The electron affinity of sheets that contain selenium and the choice of a crystal

An electron affinity of 5.2 eV, within 0.1 eV, is sought among 10 sheets that contain selenium, calculating the candidates one by one with PBE in VASP. Before these calculations, the structures were relaxed with PBE+D3(BJ). Earlier calculations supply the band gap of the candidates, which the table below collects.

```json
[
  {"candidate": "TiSe2", "form": "turned 180°, Se over Se", "band gap (eV)": 0.323},
  {"candidate": "TiPtSnSe6", "form": "single layer", "band gap (eV)": 0.470},
  {"candidate": "PtSnSe4", "form": "single layer", "band gap (eV)": 1.423},
  {"candidate": "BiSbTe2Se", "form": "3 layers", "band gap (eV)": 0.376},
  {"candidate": "In2SeS", "form": "2 layers", "band gap (eV)": 1.262},
  {"candidate": "Bi2Se3", "form": "3 layers", "band gap (eV)": 0.392},
  {"candidate": "Ga3Se2S", "form": "single layer", "band gap (eV)": 2.151},
  {"candidate": "As2Se3", "form": "2 layers", "band gap (eV)": 0.731},
  {"candidate": "GaInSe2", "form": "4 layers", "band gap (eV)": 0.890},
  {"candidate": "Sn3Se2S4", "form": "single layer", "band gap (eV)": 0.969}
]
```

Since earlier results for sheets that contain selenium mostly pair a larger band gap with a smaller electron affinity, the search is steered accordingly.

The search starts with PtSnSe4, which gives 4.5 eV.

Since the result is too low, As2Se3 is taken next, with its smaller band gap of 0.731 eV. It gives 4.4 eV.

Contrary to the rule of thumb, As2Se3 lies further from the target, which shows that the band gap does not decide alone. The search continues. Since the result is too low, TiSe2 is taken next, with its smaller band gap of 0.323 eV. It gives 5.6 eV.

The last two results, joined by a straight line, point to a band gap of about 0.459 eV. Of the remaining crystals, TiPtSnSe6, with 0.470 eV, is closest and gives 4.8 eV.

A linear estimate from the last two results places the target near a band gap of 0.396 eV. The closest remaining candidate is Bi2Se3 (0.392 eV), which gives 5.1 eV.

With this value inside the tolerance, the search is complete after five runs.